Looking for the biaxial strain in the (001) plane that puts the volume per atom of Sr2VO4 (I4/mmm) at 13.539 Å³ to within 0.010 Å³, using CHGNet 0.3.0 calculations in the chgnet package. The available settings are limited to -1.5, -0.75, 0, +0.75 and +1.5 %, and the answer must be sought among these.

The first run, at 0 %, gives 13.692 Å³. The value so far is too high. Since stretching a crystal usually gives it more volume, the next run uses −0.75 %, which gives 13.615 Å³. The linear estimate says about −1.49 %. We ran the nearest available setting, −1.5 %, and got 13.536 Å³. That matches 13.539 Å³ within the tolerance. Search finished.